Which strain along [010] under uniaxial stress gives TaRe (Cmmm) a density of 18.623 g/cm³, to within 0.006 g/cm³? Runs with PBE in CP2K settle the question. You can run the calculation only at -0.5, 0, +0.5 and +1 %.

You start at 0 % and obtain 18.711 g/cm³.

So far the result is too high. We know that stretching a crystal usually lowers its density. This tells us which side to search, and the next run uses +1 %, which gives 18.626 g/cm³.

This lies within the tolerance, so the search stops.